A search over the strain along [0001] under uniaxial stress for a target basal-plane phonon-limited resistivity at 300 K of Sc (hcp)

The question is this. At which strain along [0001] under uniaxial stress does the basal-plane phonon-limited resistivity at 300 K of Sc (hcp) reach 70 μΩ cm, within 1 μΩ cm? Calculations with r2SCAN in the unnamed plane-wave code will answer it. Calculations are available only at the following settings: -4.5, -3, -1.5 and 0 %.

A first calculation at 0 % yields 84 μΩ cm. The value from the first run is too high. That run used the outermost setting, so nothing lies further in that direction. We therefore turn to -1.5 %, and obtain 75 μΩ cm. Drawing a straight line through the last two points, we expect the target near -2.3 %. The run at -3 %, the nearest setting, gives 69 μΩ cm. That value falls within the tolerance, and the search stops here.